Which share of P replaced by N brings the density of Al2AsP (P3m1) to 3.60 g/cm³, within 0.03 g/cm³? LDA calculations in CP2K are made at several settings to find out. Runs are available only at 0, 33.3, 66.7 and 100 %.

The first run, at 100 %, gives 3.82 g/cm³. The starting setting lay at the limit of the range, and its value exceeded the target. All remaining candidates lay on one side of it. 33.3 % was tried next and gave 3.38 g/cm³. A linear estimate from the last two results puts the target near 67 %. The closest setting is 66.7 %, which gives 3.62 g/cm³. This lies within the tolerance of the target, so the search ends.

The table below lists all runs described above, in the order in which they were made.

```
share replaced (%)  density (g/cm³)
100                            3.82
33.3                           3.38
66.7                           3.62
```